# Search among single layers for a given ionisation energy

Which of 11 single layers has an ionisation energy of 6.88 eV, within 0.08 eV? Runs with SCAN in VASP 6.6.1 test one candidate at a time. These calculations start from structures relaxed with another method, PBE.

The band gap of every candidate is known from earlier calculations:

\begin{tabular}{lr}
\hline
candidate & band gap (eV) \\
\hline
Mo2SeS3 & 1.71 \\
In2S3 & 1.40 \\
BiBr3 & 3.23 \\
As4Se3S3 & 0.87 \\
PtSnSe4 & 1.14 \\
Ga2S3 & 0.80 \\
Bi2S3 & 1.28 \\
BiI3 & 2.77 \\
Sb2TeSe2 & 0.87 \\
GeTe & 0.89 \\
BiCl3 & 3.61 \\
\hline
\end{tabular}

Guide for the search: in earlier results for single layers, the ionisation energy is mostly higher where the band gap is larger.

The first candidate, Sb2TeSe2, gives 5.74 eV. This is too low. The next choice is Mo2SeS3, whose band gap is larger, at 1.71 eV. It gives 5.98 eV. The last result is too low, so the search moves to a larger band gap. BiI3 (2.77 eV) gives 6.86 eV. This crystal meets the target. The search is complete.